## Matching a target effective electron mass within crystals of space group P1

The aim is to find which of 12 crystals of space group P1 has an effective electron mass of 0.7 mₑ within 0.1 mₑ. Calculations with PBE in GPAW 26.7.0 treat the candidates one after the other. A preceding relaxation with PBEsol provides the crystal structures used here.

The table below gives the band gap of every candidate from earlier calculations.

| candidate | band gap (eV) |
|---|---|
| HfSi4GeN8 | 2.487 |
| Al3Ga2InAs4P2 | 0.990 |
| MgZnSi2S6 | 2.667 |
| Ga4InAs2P3 | 1.098 |
| AlGa10InAs2P10 | 0.566 |
| Ga6Sb2AsP3 | 0.606 |
| AlGaIn2Te6 | 0.619 |
| Y2Sc6AlGaN10 | 0.389 |
| Si2As3PO14 | 2.791 |
| K4Se3S3 | 0.919 |
| AlGa2In2As5 | 0.459 |
| Y2TaNbO8 | 2.769 |

For crystals of space group P1, a larger band gap mostly goes with a larger effective electron mass in earlier results. We use this trend to choose the next candidate.

1. For Y2TaNbO8, the first candidate, the calculation gives 1.5 mₑ.
2. A smaller band gap should lower the result, so we calculate K4Se3S3, with 0.919 eV, and find 0.5 mₑ.
3. A linear estimate from the last two results places the target near a band gap of 1.289 eV. The nearest remaining candidate, Ga4InAs2P3 with 1.098 eV, yields 0.1 mₑ.
4. The rule of thumb fails for Ga4InAs2P3, whose result lies further from the target. The band gap alone thus does not determine the result, and we continue. Since the result is too low, the next candidate has a larger band gap. HfSi4GeN8 (2.487 eV) gives 0.6 mₑ.

This crystal is therefore the one we look for, and the search ends.